Selection from crystals with the spinel structure by elastic constant C44

To find which of 8 crystals with the spinel structure reaches an elastic constant C44 of 13 GPa within 2 GPa, the elastic constant C44 is calculated for one candidate after another with SevenNet-0 in SevenNet 0.13.0.

From earlier calculations, the formation energy values are as follows.

| candidate | formation energy (eV/atom) |
|---|---|
| CaRh2O4 | −1.3827 |
| ZnAl2O4 | −2.6581 |
| ZnGa2O4 | −1.8072 |
| ZnIn2O4 | −1.5489 |
| LiMn2Se4 | −0.5701 |
| Sc2CdO4 | −2.8757 |
| Cr2NiS4 | −0.6637 |
| MgIn2O4 | −1.9066 |

Trend from earlier results, limited to crystals with the spinel structure: higher formation energy, mostly lower elastic constant C44. Candidates are picked accordingly.

First calculated: Cr2NiS4, at 34 GPa. The result exceeds the target. Next is a crystal with a higher formation energy, LiMn2Se4 (−0.5701 eV/atom), which gives 13 GPa. This is the crystal sought, and the search ends.